### Finding a target volume per atom among crystals of two elements

The task is to find, among 9 crystals of two elements, a crystal with a volume per atom of 5.81 Å³, within 0.40 Å³. We calculate the volume per atom for one candidate after another, with r2SCAN+D3(BJ)-ATM in the unnamed plane-wave code. Below, the candidates are listed with their mean atomic mass, which we know beforehand.

```
candidate  structure  mean atomic mass (u)
PdPt          P4/mmm                 150.8
In4Ag3        I4/mmm                 111.8
BN          wurtzite                  12.4
AlN         wurtzite                  20.5
Li13Sn5        P-3m1                  38.0
PdGe            Pnma                  89.5
TiGe2           Fddd                  64.4
TaO2        P6_3/mmc                  71.0
Nb3Sb2          R-3m                 104.4
```

The choice is guided by what earlier results show for crystals of two elements. Within this group, a higher mean atomic mass mostly comes with a larger volume per atom.

The first candidate is TiGe2, and its volume per atom comes out as 15.61 Å³. We are above the target, and a crystal with a lower mean atomic mass comes next: BN, at 12.4 u. Its result is 5.87 Å³. This is close enough to the target, so we have found the crystal in question.